Which of 8 films with (11-20) faces has a surface energy of 2.343 J/m², within 0.070 J/m²? The surface energy is calculated with PET-OMat-S in UPET 0.3.1, one candidate at a time. Known values of mean nearest-neighbour distance from earlier calculations:

\begin{tabular}{lrrr}
\hline
candidate & crystal structure & film & mean nearest-neighbour distance (Å) \\
\hline
Li2ICl(11-20) & R-3m & 6.0 Å & 2.580 \\
TiSiC2(11-20) & P3m1 & 4.8 Å & 1.883 \\
AlN(11-20) & wurtzite & 4.7 Å & 1.835 \\
AlGaInP3(11-20) & P3m1 & 7.9 Å & 2.388 \\
GaAlAs2(11-20) & R3m & 10.2 Å & 2.467 \\
Al3In2Sb5(11-20) & R3m & 6.7 Å & 2.723 \\
InAgO2(11-20) & R-3m & 8.2 Å & 2.094 \\
ZnCdSeS(11-20) & R3m & 10.0 Å & 2.453 \\
\hline
\end{tabular}

In earlier results for films with (11-20) faces, mean nearest-neighbour distance and surface energy mostly move in opposite directions, a larger mean nearest-neighbour distance coming with lower values of surface energy. The next candidate is chosen accordingly.

First comes InAgO2(11-20), which gives 0.821 J/m². Too low. Moving to a smaller mean nearest-neighbour distance, the next candidate is AlN(11-20) (1.835 Å), which yields 2.314 J/m². This crystal is the one looked for, found after two runs.